**Finding a target band gap among crystals of space group C2**

The task: find, among 10 crystals of space group C2, a crystal whose band gap equals 0.28 eV to within 0.03 eV. PBEsol calculations in GPAW handle one candidate at a time. From earlier calculations we already know the mean nearest-neighbour distance of every candidate. The table collects these values.

<table>
<tr><th>candidate</th><th>mean nearest-neighbour distance (Å)</th></tr>
<tr><td>AuAsP2S7</td><td>2.088</td></tr>
<tr><td>ZrHfSi3Ge</td><td>2.653</td></tr>
<tr><td>TaInAs</td><td>2.663</td></tr>
<tr><td>CsRbPdBr3Cl3</td><td>2.657</td></tr>
<tr><td>ZnAlInTe2S2</td><td>2.417</td></tr>
<tr><td>TaSi5Ge6</td><td>2.420</td></tr>
<tr><td>Ga2Cu2Se3S</td><td>2.327</td></tr>
<tr><td>Si8Ge7C</td><td>2.244</td></tr>
<tr><td>Nb4P4Se3S</td><td>2.487</td></tr>
<tr><td>V2Si3Ge</td><td>2.484</td></tr>
</table>

For crystals of space group C2, earlier results link a larger mean nearest-neighbour distance mostly to a smaller band gap. We pick candidates with this in mind.

First we compute TaInAs and find a band gap of 0.00 eV. The value lies below the target, so the next candidate has a smaller mean nearest-neighbour distance: Nb4P4Se3S at 2.487 Å, giving 0.00 eV. Since the value is too low, we choose Ga2Cu2Se3S, with a smaller mean nearest-neighbour distance of 2.327 Å, and obtain 0.26 eV. That matches the target 0.28 eV within the tolerance, and the search stops at this crystal after three runs.